Among 14 crystals of space group C222 that contain tin, the search looks for a shear modulus of 8.61 GPa, within 2.00 GPa. Each candidate is calculated in turn with MACE-MPA-0 in MACE 0.3.16.

The table lists the volume per atom of every candidate, taken from earlier calculations.

| candidate | volume per atom (Å³) |
|---|---|
| CuPdSn8 | 24.6 |
| HfGe2SnO8 | 12.6 |
| CoCuSn8 | 23.5 |
| CoAuSn8 | 24.2 |
| Si3Sn9O16 | 14.9 |
| AuPdSn8 | 25.4 |
| Zr2TiSnO8 | 14.0 |
| ZrGe2SnO8 | 12.8 |
| Sn9Pb3O16 | 18.4 |
| Ti3SnO8 | 12.4 |
| Ge3Sn9O16 | 15.7 |
| TiSn3O8 | 13.5 |
| AgPdSn8 | 25.5 |
| CoAgSn8 | 24.4 |

Among crystals of space group C222 that contain tin, a larger volume per atom has mostly gone with a lower shear modulus in earlier results, and the choice follows this. Si3Sn9O16 is run first and yields 24.26 GPa. The result exceeds the target, so the search moves to a larger volume per atom: Sn9Pb3O16 (18.4 Å³) yields 14.99 GPa. Too high. Next comes CoAuSn8, with a larger volume per atom of 24.2 Å³, giving 17.54 GPa. This runs against the rule of thumb: CoAuSn8 lands further from the target. Volume per atom is not the only factor. Since we are above the target, we look for a larger volume per atom. For AgPdSn8 it is 25.5 Å³, and the result is 7.05 GPa. This is the crystal the search was for, and no further candidate is checked.